Search for the biaxial strain in the (0001) plane that yields a specified band gap in MgGeN2 (R-3m)

The biaxial strain in the (0001) plane at which the band gap of MgGeN2 (R-3m) reaches 1.970 eV, within 0.020 eV, is determined from calculations with LDA in Elk 10.4.9. Structural relaxation was carried out with PBEsol before the calculations reported here. Runs can be carried out at -2, -1, 0, +1 and +2 % and at no other settings.

The initial run is performed at 0 % and gives 2.271 eV. A second run is required because the first value lies above the target and a single point does not indicate the direction. At +1 %, 2.183 eV is obtained.

The previous step went in the right direction but not far enough. The next calculation is therefore performed further on, at +2 %, and gives 1.972 eV. The target value, 1.970 eV, is thus reached within the tolerance, and the search was stopped.